To find the strain along a shortest lattice vector under uniaxial stress that gives InS (single layer) a band gap of 2.44 eV within 0.01 eV, I ran r2SCAN calculations in GPAW 26.7.0. The structures used here were relaxed beforehand with PBEsol. The available settings for runs are -2.4, -1.2, 0, +1.2 and +2.4 %, and no others.

Starting at 0 % gives 2.38 eV.

Too low. One point does not tell which way to move, so the next run is at -1.2 % and gives 2.44 eV.

This lies within the tolerance of the target, which ends the search.